Which of 15 crystals of the NiAs type has a mean nearest-neighbour distance of 2.58 Å, within 0.03 Å? We calculated the mean nearest-neighbour distance one candidate at a time with PET-MAD-S 1.6 in UPET 0.3.1. We already had the mean atomic mass of each candidate, listed here.

\begin{tabular}{lr}
\hline
candidate & mean atomic mass (u) \\
\hline
NbAs & 83.91 \\
MoP & 63.46 \\
AgSn & 113.29 \\
VN & 32.47 \\
TiGe & 60.25 \\
InBi & 161.90 \\
InP & 72.90 \\
GaP & 50.35 \\
ZnAu & 131.18 \\
SiC & 20.05 \\
TaN & 97.48 \\
PtGe & 133.86 \\
TiS & 39.96 \\
TaP & 105.96 \\
CuBi & 136.26 \\
\hline
\end{tabular}

The choice is guided by earlier results for crystals of the NiAs type, in which a higher mean atomic mass mostly came with a larger mean nearest-neighbour distance.

The first candidate is ZnAu, whose mean nearest-neighbour distance comes out as 2.65 Å. The result exceeds the target, so the next choice was AgSn, with its lower mean atomic mass of 113.29 u. It gives 2.84 Å. Against the rule of thumb, AgSn took the value further from the target, which shows that the mean atomic mass alone does not decide the outcome. The search went on. Since the result is too high, we chose InP, whose mean atomic mass is lower at 72.90 u, and obtained 2.77 Å. Since the result is too high, we chose TiS, whose mean atomic mass is lower at 39.96 u, and obtained 2.48 Å. The last two results, taken on a straight line, call for a mean atomic mass near 51.32 u, and the best match remaining, GaP with 50.35 u, gives 2.57 Å. The target, 2.58 Å, is thus matched within the tolerance, and the search ends with this crystal after five runs.